Worked exercise: finding the pressure that gives La2AlRuO6 (P4/mmm) a chosen density

We want the pressure at which La2AlRuO6 (P4/mmm) has a density of 7.14 g/cm³. A deviation of up to 0.01 g/cm³ is acceptable. The calculations use PET-OMat-S in UPET. Only the settings 0, 2.5, 5 and 7.5 GPa are available for the calculations.

Start with a run at 7.5 GPa. This gives 7.31 g/cm³. The value so far is too high. We know that pressure raises the density. This tells us which side to search. The next setting is 5 GPa, and it gives 7.23 g/cm³. We draw a straight line through the last two results. It meets the target near 2.2 GPa. We run at 2.5 GPa, the closest setting, and get 7.14 g/cm³. This is within the tolerance. The search ends here.